Among 9 crystals that contain potassium, a crystal is sought whose Young's modulus equals 26 GPa, within 1 GPa. Each candidate is calculated in turn with PET-OMAD-S in UPET.

The following table lists the mean nearest-neighbour distance of each candidate, known from earlier calculations.

```
candidate	structure	mean nearest-neighbour distance (Å)
K2Mg2SbP	Imma	2.950
KLiZnTe2	I-4m2	2.902
K3NaH4	Pm-3m	2.723
KW3	Fm-3m	2.813
KNa3H4	Pm-3m	2.529
CsKPtC2	P2/m	2.160
CsKMgSe2	P-4m2	2.974
K4PBr	R-3m	3.194
K2InAgCl6	Fm-3m	2.749
```

For crystals that contain potassium, earlier results indicate that the Young's modulus is mostly lower where the mean nearest-neighbour distance is larger. This trend guides the choice.

Calculation begins with KLiZnTe2, which gives 28 GPa. A larger mean nearest-neighbour distance is needed after this high result, and K2Mg2SbP, at 2.950 Å, is calculated next, giving 40 GPa. Contrary to the rule of thumb, K2Mg2SbP gives a value further from the target, which shows that the mean nearest-neighbour distance is not the only factor. Further candidates are calculated. Since the result exceeds the target, the next candidate is K4PBr, with a larger mean nearest-neighbour distance of 3.194 Å. Its result is 17 GPa. Too low a result leads to CsKMgSe2, a candidate with a smaller mean nearest-neighbour distance (2.974 Å). The calculation gives 26 GPa. With this value inside the tolerance, the search is complete after four runs.